Our goal is a crystal with a band gap of 2.37 eV, within 0.09 eV, chosen from 8 crystals of space group P-3m1. The calculations use r2SCAN in the unnamed plane-wave code, and we run them for one candidate at a time. The table below lists the formation energy of each candidate, known from earlier calculations.

| candidate | formation energy (eV/atom) |
|---|---|
| Ba2CaZr3O9 | −3.5287 |
| Mg3Sb2 | −0.4936 |
| Al3Pt2 | −1.0878 |
| LaSc2BiO6 | −3.0847 |
| Ga3Pt2 | −0.6420 |
| In3Pt2 | −0.5998 |
| Zr2TiO6 | −3.4562 |
| WMoN2 | −0.3732 |

Let us use what is already known about crystals of space group P-3m1. For these crystals, earlier results show that a higher formation energy mostly comes with a smaller band gap, and this helps us decide which candidate to try.

We begin the search with Ba2CaZr3O9. The result is 3.77 eV. To bring the value down, a crystal with a higher formation energy is needed. LaSc2BiO6, with a formation energy of −3.0847 eV/atom, gives 1.81 eV. The last two results define a straight line, and that line meets the target at a formation energy of about −3.2116 eV/atom. Of the remaining candidates, Zr2TiO6, with −3.4562 eV/atom, is the best match. It gives 2.33 eV. We can stop here: this crystal meets the target of 2.37 eV.